The aim is to find the biaxial strain in the (0001) plane that brings the band gap of Ba3Ta2CdO9 (P-3m1) to 3.386 eV, to within 0.008 eV. Calculations use PBE in GPAW. We can run at -0.75, 0, +0.75 and +1.5 % only.

First, at 0 %: 3.509 eV. That is too high, and one run does not show which way to go, so a second run follows at +0.75 %. It gives 3.453 eV.

From a straight line through the two latest results, the target should lie near +1.65 %. The closest setting, +1.5 %, gives 3.391 eV. Since this falls within the tolerance, no further run is needed.

The runs described above are listed below in the order they were made.

```
strain (%)  band gap (eV)
0                   3.509
0.75                3.453
1.5                 3.391
```